Finding the biaxial strain in the (0001) plane at which the density of Si4GeSn3 (P3m1) is 4.47 g/cm³, within 0.01 g/cm³, took several r2SCAN calculations in VASP 6.6.1, which I describe below. The settings open to us are -1.6, -0.8, 0, +0.8 and +1.6 %, and no other values can be run.

To begin with I tried 0 %, which gave 4.37 g/cm³. The value so far was too low, and since stretching a crystal usually lowers its density, the next setting had to lie on the side that corrects this. I chose -0.8 %, which gave 4.43 g/cm³.

A linear estimate from the last two runs gives roughly -1.33 %, and since -1.6 % is the nearest available setting, I ran that and obtained 4.49 g/cm³. No setting reached the target in the end. -1.6 % and -0.8 % are neighbours among the available settings, and 4.47 g/cm³ lies between their results, yet neither result falls within the tolerance. The closer of the two is -1.6 %, with 4.49 g/cm³, and a straight line between them reaches the target at about -1.33 %.